At which biaxial strain in the (010) plane does the density of NbSb2 (C2/m) reach 8.483 g/cm³, within 0.020 g/cm³? Calculations with r2SCAN in VASP answer this. Each run must use one of the following settings: -3.6, -2.4, -1.2 and 0 %.

Starting at 0 %, the result is 8.138 g/cm³. The value is too low, and stretching a crystal usually lowers its density. The next setting is therefore −1.2 %, with a result of 8.260 g/cm³.

The last two runs give a linear estimate of about −3.4 %, so the next run is at −3.6 %, the nearest available setting. It gives 8.492 g/cm³. That is close enough to 8.483 g/cm³, and no further runs are made.

The following table gives every run in order of execution.

| strain (%) | density (g/cm³) |
|---|---|
| 0 | 8.138 |
| −1.2 | 8.260 |
| −3.6 | 8.492 |